## Searching crystals of three elements for a chosen refractive index

We have 12 crystals of three elements and want one whose refractive index is 1.779, give or take 0.060. The refractive index is calculated with VASP at the LDA level, one crystal at a time. Before these calculations, the crystal structures were relaxed with a different method, PBE. The table below lists the band gap of each candidate, taken from earlier calculations.

```
candidate,structure,band gap (eV)
NaLi3F4,Pm-3m,7.341
Rb2HfCl6,Fm-3m,3.938
MgSiO3,R3c,4.902
K2HfCl6,Fm-3m,3.862
CaClF,P4/nmm,5.435
ScAlP2,P3m1,1.514
Na3LiF4,Pm-3m,6.107
Ba3CaBr8,Pm-3m,3.564
Ba3CaF8,Pm-3m,5.688
Al2AsP,R3m,1.305
ScAlN2,P3m1,3.083
YSc2F9,P-3m1,6.291
```

We can use earlier results for crystals of three elements here: those with a larger band gap mostly have a lower refractive index, so this guides the choice.

The search starts with ScAlN2, for which we obtain 2.438.

The result is above the target, so the next candidate should have a larger band gap. We choose CaClF, with 5.435 eV, and get 1.764.

That is close enough to the target of 1.779, so the search ends with this crystal.